**Finding the biaxial strain in the (0001) plane at which SiO2 (P6_422) reaches a chosen mean nearest-neighbour distance**

The aim here is a mean nearest-neighbour distance of 1.598 Å for SiO2 (P6_422), accurate to 0.001 Å, and the setting to vary is the biaxial strain in the (0001) plane. All runs use Vashishta in LAMMPS 22 Jul 2025. It is worth stating the constraint explicitly: the only settings available for runs are -1.6, -0.8, 0, +0.8 and +1.6 %.

At -0.8 %, the starting point, the result is 1.591 Å.
The value so far is too low. Since stretching a crystal usually moves its atoms apart, the next setting should lie on the side this indicates, and so we take +0.8 %, which gives 1.598 Å.
This result is within the tolerance, so the search is finished.